### Adjustment of pressure to reach a chosen mean nearest-neighbour distance for Si5Ge (I-4m2)

This section determines the pressure at which the mean nearest-neighbour distance of Si5Ge (I-4m2) reaches 2.3541 Å, within 0.0020 Å. The answer is obtained from TPSS calculations in VASP 6.6.1. The available runs are restricted to the settings 0, 1, 2 and 4 GPa.

The first run, at 0 GPa, gives 2.3718 Å. The last value was too high. Because pressure usually brings the atoms closer together, the search continued at 1 GPa, where the value is 2.3630 Å.

From the last two runs, a linear estimate puts the target at approximately 2.0 GPa. The next run is therefore at 2 GPa, the nearest setting available, and gives 2.3546 Å. The value is within the tolerance of the target, so the search stops here, after three runs in total.